The question is at which pressure the lattice parameter c of Mg10GeBi (C2) reaches 9.51 Å. A tolerance of 0.01 Å is allowed. Calculations with PBEsol in SIESTA answer it. Only the following settings can be computed: 0, 1.5, 3 and 4.5 GPa.

First run: at 1.5 GPa, the value is 9.41 Å. The value so far is too low. We know that pressure usually shortens the lattice parameters. The next setting is therefore 0 GPa. It gives 9.51 Å. The target of 9.51 Å is met within the tolerance. The search stops here.